The aim was to find the strain along [010] under uniaxial stress at which the volume per atom of ZnCu2SnSeS3 (P1) reached 20.692 Å³, within 0.008 Å³. Calculations with PET-MAD-S 1.6 in UPET 0.3.1 were used. Runs were possible only at 0, +1.2, +2.4 and +3.6 %.

At +2.4 %, the first run gave 20.744 Å³.

The value so far was too high. Since stretching a crystal usually gives it more volume, the next run used +1.2 %, which gave 20.692 Å³.

The result fell inside the tolerance, so no further runs were made. The search took two runs.